Search over pressure for Ni2Pt3Si3Ge2 (Cmmm). Target lattice parameter b: 27.469 Å ± 0.100 Å. Method PBE+D3(BJ), program GPAW. The grid of settings is fixed at 0, 4, 8 and 16 GPa, so every run has to use one of these.

Run 1: 4 GPa, result 26.821 Å. Current result: too low. Because pressure usually shortens the lattice parameters, 0 GPa is the setting to try next. The run gives 27.462 Å. This result is close enough to 27.469 Å, and the search ends.